At what biaxial strain in the (0001) plane is the strain normal to the plane of ZnSe (wurtzite) equal to 0.96 %, within 0.10 %? PBE calculations in SIESTA give the answer. The search is limited to -2, -1, +1 and +2 %, as runs at other settings are not possible.

The first run, at +2 %, gives -1.32 %. The current value is too low. It is known that a crystal that is stretched in a plane usually gets thinner across it. This points to +1 %, and the run there gives -0.64 %. The last two results, joined by a straight line, hit the target at about -1.4 %. A run at -1 %, the nearest setting, gives 0.70 %. Right direction, too short a step. The next run goes on to -2 % and gives 1.43 %. No available setting reaches 0.96 % within the tolerance. The results for -2 % and -1 %, which are neighbours, enclose it. Of these, -1 % is closer, giving 0.70 %. Drawing a straight line between them, the target is met near -1.4 %.